The question here is which of 11 crystals that contain antimony reaches a mean nearest-neighbour distance of 2.7750 Å, give or take 0.0400 Å. We calculated the mean nearest-neighbour distance one candidate at a time, using optB88-vdW in SIESTA 5.4.2.

Here is the mean atomic mass of each candidate, which is known before the search starts.

| candidate | mean atomic mass (u) |
|---|---|
| AlBiSb2Te6 (R3m) | 125 |
| SbS2 (C2/c) | 62 |
| In2SbN (P3m1) | 91 |
| ScSb (rock salt) | 83 |
| SbSe2 (C2/c) | 93 |
| VAl2SbO8 (P3m1) | 30 |
| In4SbN3 (P3m1) | 78 |
| Sb2Te2ICl (P3m1) | 110 |
| In4Sb3As (P-43m) | 112 |
| V2AgSbO6 (R3) | 43 |
| InSb (Cmcm) | 118 |

For crystals that contain antimony, a higher mean atomic mass usually goes along with a larger mean nearest-neighbour distance, based on earlier results. This helped us choose the next candidate. The first candidate is VAl2SbO8, and its mean nearest-neighbour distance comes out as 1.7473 Å. The value is below the target, so we picked SbSe2, which has a higher mean atomic mass (93 u). Its result is 2.7618 Å. Since this is within the tolerance of the target, we can stop here.